Finding a crystal with a wanted linear thermal expansion coefficient at 300 K among crystals of three elements

Which of 14 crystals of three elements has a linear thermal expansion coefficient at 300 K of 12.0 ×10⁻⁶/K, within 0.7 ×10⁻⁶/K? We compute the linear thermal expansion coefficient at 300 K one candidate at a time with PET-OMAD-S in UPET. Earlier calculations give the shear modulus of each candidate:

```
candidate  structure  shear modulus (GPa)
TaW2Mo          Pmmm                   96
ScNbO4          P2/c                   61
GaInP2          P3m1                   35
Mo3PC2           R32                  166
YPb3S4         Pm-3m                   21
GaIn3P4        P-4m2                   33
La4SbP3        Pm-3m                   17
YCuO2       P6_3/mmc                   55
KInTe2        I4/mcm                   11
AlB2P3          Imm2                   85
LuTlS2          R-3m                   18
KSnBi         P6_3mc                   11
RbKF2         P4/mmm                   16
Y2SbP         P4/mmm                   44
```

For crystals of three elements, earlier results mostly pair a higher shear modulus with a smaller linear thermal expansion coefficient at 300 K, and this guides the search.

1. We start with YCuO2, which gives 2.3 ×10⁻⁶/K.
2. Below the target, hence LuTlS2 next, whose shear modulus of 18 GPa is lower. Result: 7.8 ×10⁻⁶/K.
3. Too low. Next is KInTe2, with the lower shear modulus of 11 GPa, giving 20.8 ×10⁻⁶/K.
4. Since the value is too high, we pick La4SbP3 with its higher shear modulus (17 GPa) and obtain 11.7 ×10⁻⁶/K.

That is within tolerance. This crystal is the one looked for, and the search ends.